# Finding the share of S replaced by Se that gives a target band gap for Bi2Sb2Te3S3 (Cm)

For Bi2Sb2Te3S3 (Cm), I searched for the share of S replaced by Se that gives a band gap of 0.25 eV within 0.01 eV, using HSE06@PBE in GPAW. Geometries come from an earlier relaxation with PBE+D3(BJ). Only 0, 16.7, 50, 83.3 and 100 % can be run, and nothing in between.

I began at 16.7 % and got 0.48 eV. Too high. With a single point the direction is unknown, so a second run at 50 %: 0.40 eV.

Not far enough yet, so further along at 83.3 %. Result: 0.36 eV. Continuing in the same direction to 100 % gives 0.25 eV. That is close enough to 0.25 eV to be within the tolerance, so no further runs are needed.